We search 15 crystals that contain calcium for a density of states near the Fermi level of 0.29 states/eV per atom, within 0.03 states/eV per atom, calculating one candidate at a time with PBE in CP2K. Previous calculations supply the volume per atom for all candidates, which the table shows.

| candidate | structure | volume per atom (Å³) |
|---|---|---|
| Ca2TiRuO6 | I4/m | 11.681 |
| CaSn | Cmcm | 30.947 |
| CaLaTi2O6 | Fm-3m | 12.098 |
| SrCaTa2O6 | Amm2 | 12.494 |
| Ca2LiMg | Heusler | 32.140 |
| CaGa2Sb2 | R-3m | 29.199 |
| CaCu2Si2 | I4/mmm | 16.595 |
| SrCaTa2O6 | P4/mmm | 13.047 |
| CaCu2PbSe4 | P4/mmm | 24.322 |
| Ca2CuGe | Amm2 | 25.438 |
| CaIrSi3 | I4mm | 17.653 |
| Ca3GeP | Pm-3m | 31.969 |
| CaZn2Si2 | P4/nmm | 18.587 |
| CaZn2AsP | P2/m | 22.457 |
| CaTaPd4P4 | C2/m | 16.929 |

For crystals that contain calcium, earlier results link a larger volume per atom to a higher density of states near the Fermi level in most cases. We let this steer the search.

We begin the search with Ca2TiRuO6 and obtain 0.25 states/eV per atom.

The result falls short, so we pick SrCaTa2O6 (P4/mmm), whose volume per atom is larger at 13.047 Å³. We obtain 0.24 states/eV per atom.

The value for SrCaTa2O6 (P4/mmm) departs from the target, against expectation. We keep in mind that the volume per atom is only a guide, and go on. Since the value lies below the target, we move to a larger volume per atom and take CaCu2Si2, at 16.595 Å³. It yields 0.31 states/eV per atom.

After three runs, CaCu2Si2 reaches 0.31 states/eV per atom and meets the target.